The question for Si7Sn3 (R3m) is at which biaxial strain in the (0001) plane its mean nearest-neighbour distance reaches 2.436 Å, within 0.001 Å. We answer it with PBEsol calculations in the unnamed plane-wave code. We can run the calculations at -2.4, -1.6, -0.8 and 0 % and at no other settings.

We start at 0 % and get 2.443 Å. So far the result is too high. We know that stretching a crystal usually moves its atoms apart, so that points to −0.8 % as the next setting. It gives 2.436 Å. Good enough: it is inside the tolerance band around 2.436 Å, so no further runs are needed.